At which strain along [1-100] under uniaxial stress does the density of Bi2SbTe3 (P3m1) reach 7.747 g/cm³, within 0.005 g/cm³? We answer this with PBE+D3(BJ) calculations in VASP 6.6.1. The choice is limited to -1.2, 0, +1.2 and +2.4 %. A run at a setting in between is not possible.

Our first calculation is at -1.2 %. It yields 7.812 g/cm³. From physics we know that stretching a crystal usually lowers its density. The current value is too high, so we move to +1.2 %. The result is 7.749 g/cm³. The value matches 7.747 g/cm³ within the tolerance, and no further run is needed.